We look among 12 films with (10-10) faces for one whose surface energy is 0.809 J/m², to within 0.050 J/m². Each candidate is calculated separately with CHGNet 0.3.0 in the chgnet package.

From earlier calculations, the mean nearest-neighbour distance of each candidate is already known:

| candidate | crystal structure | film | mean nearest-neighbour distance (Å) |
|---|---|---|---|
| ZnSe(10-10) | wurtzite | 14.0 Å | 2.45 |
| VP(10-10) | NiAs type | 8.1 Å | 2.35 |
| MgZnSe2(10-10) | P6_3mc | 3.6 Å | 2.43 |
| HfFeGe(10-10) | P-62m | 11.2 Å | 2.54 |
| NbN(10-10) | NiAs type | 10.2 Å | 2.17 |
| MnPdTe2(10-10) | P-3m1 | 10.7 Å | 2.78 |
| AlIn2P3(10-10) | P-3m1 | 13.0 Å | 2.47 |
| NiPdSi(10-10) | P-62m | 5.3 Å | 2.32 |
| ZrTi2C3(10-10) | P-3m1 | 8.2 Å | 2.07 |
| Mg4PBr5(10-10) | P-62m | 13.6 Å | 2.59 |
| BaMoS3(10-10) | P6_3/mmc | 11.5 Å | 2.61 |
| TiPdGe(10-10) | P-62m | 7.6 Å | 2.56 |

The choice is guided by earlier results for films with (10-10) faces, in which a larger mean nearest-neighbour distance mostly meant a lower surface energy.

1. The first run, for MgZnSe2(10-10), gives 0.247 J/m².
2. Too low, so we go to a smaller mean nearest-neighbour distance: NiPdSi(10-10) (2.32 Å), which gives 1.088 J/m².
3. The last two results, on a straight line, point to a mean nearest-neighbour distance of about 2.36 Å. VP(10-10) is closest with 2.35 Å and gives 0.809 J/m².

That fits, so the search stops with this crystal after three runs.